**YZr2Ti (P3m1): finding the right biaxial strain in the (0001) plane for a target density**

Here's the question. At what biaxial strain in the (0001) plane does the density of YZr2Ti (P3m1) reach 5.691 g/cm³, within 0.005 g/cm³? We answer it with PBE calculations in the unnamed plane-wave code. Runs are possible at -1.5, -1, -0.5 and 0 %. That's the full list.

We start at 0 %. That gives 5.586 g/cm³.

So far the value is too low. We know that stretching a crystal usually lowers its density. So the next setting is -1 %. It gives 5.655 g/cm³.

A linear estimate from the last two runs says about -1.52 %. Closest available is -1.5 %. It gives 5.691 g/cm³.

Close enough to 5.691 g/cm³. We can stop.